The strain along [001] under uniaxial stress required for a chosen volume per atom in Al2GaAs3 (I-4m2)

In this exercise, the strain along [001] under uniaxial stress is varied until the volume per atom of Al2GaAs3 (I-4m2) equals 22.508 Å³ within 0.009 Å³. The values are calculated with GFN1-xTB using tblite 0.8.0. Only the settings -1, 0, +1 and +2 % may be used for runs. Intermediate values are not accessible.

We begin at +2 %, which yields 22.567 Å³.

Because stretching a crystal usually gives it more volume, a result that is too high tells us on which side of the current setting to look. The next run uses 0 % and yields 22.439 Å³.

Drawing a straight line through the two most recent points, we expect the target at roughly +1.1 %. The closest setting we can use is +1 %. It gives 22.505 Å³.

This value is close enough to 22.508 Å³, and the search is complete after three runs.